The target is a Young's modulus of 67.37 GPa, within 2.00 GPa, among 8 crystals of space group P-43m that contain selenium. Calculations with LDA in VASP were done for one candidate at a time.

Earlier calculations give the mean nearest-neighbour distance for every candidate, as shown in the following table.

| candidate | mean nearest-neighbour distance (Å) |
|---|---|
| Cd3HgSe4 | 2.6124 |
| ZnBe3Se4 | 2.2440 |
| Zn3BeSe4 | 2.3013 |
| Zn4Te3Se | 2.5078 |
| Zn3HgSe4 | 2.4499 |
| Mg4Te3Se | 2.6481 |
| Cd4Te3Se | 2.6908 |
| Cd4TeSe3 | 2.6381 |

The choice of candidates was guided by earlier results for crystals of space group P-43m that contain selenium, in which a larger mean nearest-neighbour distance is mostly accompanied by a lower Young's modulus.

The first candidate is Cd4Te3Se, and its Young's modulus comes out as 41.45 GPa. The result falls short of the target, so Zn4Te3Se was chosen for its smaller mean nearest-neighbour distance (2.5078 Å). It gives 69.27 GPa. As this falls within the tolerance, this crystal is the one sought, and no further crystals were examined.